**Finding the strain along [100] under uniaxial stress that gives CaMgF4 (Cmmm) a chosen volume per atom**

At what strain along [100] under uniaxial stress does the volume per atom of CaMgF4 (Cmmm) come to 14.05 Å³, within 0.01 Å³? To answer this, we carried out PBE calculations with VASP 6.6.1. The setting can take only the values 0, +1.2, +2.4 and +3.6 %, and no other values were available for the calculations.

The search begins at 0 %, with a result of 13.78 Å³.

Our value is too low. We know that stretching a crystal usually gives it more volume, so the next setting to try is +2.4 %, and it yields 13.96 Å³.

Fitting a straight line to the last two points gives an estimate of about +3.6 %. The next run is at the nearest available setting, +3.6 %, and gives 14.05 Å³.

The result falls within the tolerance, which completes the search after three runs.